Which of 12 crystals that contain barium has a band gap of 6.0 eV, within 0.3 eV? The band gap is calculated with HSE06@PBE in GPAW 26.7.0, one candidate at a time. Prior to these calculations, all structures were relaxed using PBEsol.

Known values of the mean atomic mass are given for all candidates in the following table.

```
candidate	structure	mean atomic mass (u)
BaSrPbF6	P3m1	61
BaLaBiCl8	C2	70
BaC2	I4/mmm	54
BaCO3	R3m	39
BaHgF4	R-3m	69
Ba3Nb2PbO9	P6_3/mmc	63
BaSrHfSnO6	F-43m	62
BaNaF3	cubic perovskite	43
BaSrCd4As4	C2/m	97
Ba3Sn4PbO12	Pmm2	64
BaLiF3	cubic perovskite	40
BaSe2	C2/c	98
```

In earlier results for crystals that contain barium, the mean atomic mass and the band gap mostly change in opposite directions: a higher mean atomic mass is accompanied by a smaller band gap. The choice of candidates follows this trend.

1. The first candidate is BaCO3, and its band gap comes out as 6.5 eV.
2. The value exceeds the target. Next, BaNaF3 is chosen for its higher mean atomic mass (43 u), and 8.4 eV is obtained.
3. With BaNaF3, the distance to the target increases, so the mean atomic mass cannot be the only relevant quantity. The search is carried on. Since the result is too high, a higher mean atomic mass is required. The candidate BaSrPbF6 (61 u) gives 6.2 eV.

This is the crystal that was sought, and the search ends after three runs.